The aim is to find the biaxial strain in the (110) plane that brings the mean nearest-neighbour distance of VO2 (rutile) to 1.8958 Å, within a tolerance of 0.0010 Å. The calculations are carried out with HSE06 in the unnamed code. Calculations could be carried out only at the following settings: -0.75, 0, +0.75 and +1.5 %.

The series began at 0 %, with a result of 1.9042 Å.

Given that stretching a crystal usually moves its atoms apart, a value that is too high indicates on which side the next setting should lie. Accordingly, -0.75 % was chosen and gave 1.8959 Å.

This result falls within the accepted tolerance around the target of 1.8958 Å. No further setting was tested.